Pressure and the mean nearest-neighbour distance of TiMoN2 (P6_3/mmc)

Calculations with PBEsol in the unnamed plane-wave code show at which pressure the mean nearest-neighbour distance of TiMoN2 (P6_3/mmc) comes to 2.101 Å, within 0.002 Å. The available settings are 0, 4, 8, 12 and 16 GPa. No others can be used.

A first run at 0 GPa gives 2.133 Å. The value so far is too high. It is known that pressure usually brings the atoms closer together. The next run therefore used 4 GPa and gave 2.125 Å. A linear estimate from the last two runs points to about 16.0 GPa. We run the closest setting, 16 GPa, and get 2.101 Å. The value falls within the tolerance. The search took three runs in all.

The table shows the full set of runs in their original order.

| pressure (GPa) | mean nearest-neighbour distance (Å) |
|---|---|
| 0 | 2.133 |
| 4 | 2.125 |
| 16 | 2.101 |